## A crystal with a chosen elastic constant C12, picked from crystals of space group P-6

This entry searches 14 crystals of space group P-6 for one with an elastic constant C12 of 107.48 GPa, within 8.00 GPa. Candidates are calculated one by one with PET-OMat-S in UPET.

The table below gives the mean nearest-neighbour distance of every candidate. These values come from earlier calculations.

| candidate | mean nearest-neighbour distance (Å) |
|---|---|
| Ta3NbV2N6 | 2.060 |
| Ru3Mo3SiGe2 | 2.482 |
| Ru4SiGe | 2.421 |
| VMo2N3 | 2.017 |
| CdW6PbSe6 | 2.751 |
| ZrTa2N3 | 2.109 |
| Cr6SiSnB | 2.296 |
| Ca2CuS3 | 2.388 |
| NbAlC2 | 2.094 |
| TiCrN2 | 1.984 |
| ZrWN2 | 2.114 |
| Hf6AlBSb | 2.727 |
| Mg5Co9P7 | 2.297 |
| Ba3Sr3V2N6 | 2.204 |

For crystals of space group P-6, earlier results indicate that the elastic constant C12 is mostly lower where the mean nearest-neighbour distance is larger. The search uses this to decide which candidate to try. TiCrN2 is calculated first. It gives 212.12 GPa. Too high. Next is a crystal with a larger mean nearest-neighbour distance, Mg5Co9P7 at 2.297 Å. Result: 108.42 GPa. This is the one that was looked for, with the target of 107.48 GPa met.